At which biaxial strain in the (100) plane does the strain normal to the plane of TiO2 (P4_2/mnm) come to 2.713 %, within 0.300 %? Calculations with Buckingham, run in LAMMPS, are used to settle this. No runs can be made between the listed settings, which are -2.4, -1.2, +1.2 and +2.4 %.

The search begins at +1.2 %, where the calculation gives −1.407 %. It is known that a crystal that is stretched in a plane usually gets thinner across it. With the value so far too low, the workflow continues on the side this indicates and calculates −1.2 %, which yields 1.403 %.

Following a straight line through the previous two runs, the target should lie near −2.3 %. The nearest setting that can be used is −2.4 %, and it yields 2.800 %. This meets the target within the allowed tolerance, and the search ends with three runs in total.